Here the task was to find, among 12 crystals of space group P4/nmm, a crystal with a minimum direct gap of 2.6 eV (tolerance 0.1 eV). We worked through them one by one with PBEsol calculations in Quantum ESPRESSO.

Here is the formation energy for each candidate, as known from earlier calculations.

```
candidate  formation energy (eV/atom)
YAlN2                          -1.392
NaMgSb                         -0.514
BaHfN2                         -1.480
LiLaSO                         -2.529
BaCuTeF                        -1.920
NaMgAs                         -0.623
BaAgTeF                        -1.970
LaIO                           -2.948
BaIF                           -3.016
TaVO5                          -2.658
NaLaMoO5                       -2.507
NaMgP                          -0.613
```

The choice was guided by earlier results for crystals of space group P4/nmm, where those with a higher formation energy mostly had a smaller minimum direct gap.

Our first calculation was for LaIO and gave a minimum direct gap of 3.3 eV. To bring the value down, the next pick had a higher formation energy. It was NaLaMoO5, whose formation energy was -2.507 eV/atom, and the result was 3.1 eV. From the last two results, a straight line gave about -1.404 eV/atom as the formation energy to aim for. Among the remaining crystals YAlN2 was closest, at -1.392 eV/atom, and it gave 0.3 eV. The value was too low. Next came BaAgTeF, a crystal with a lower formation energy (-1.970 eV/atom), and it gave 1.5 eV. Here is how this one ended. We were aiming for 2.6 eV, and by then the results and the search rule had narrowed the formation energy to the range from -2.507 eV/atom to -1.970 eV/atom. None of the candidates still untried fell inside it, so the search stopped. The closest value came from NaLaMoO5, with 3.1 eV.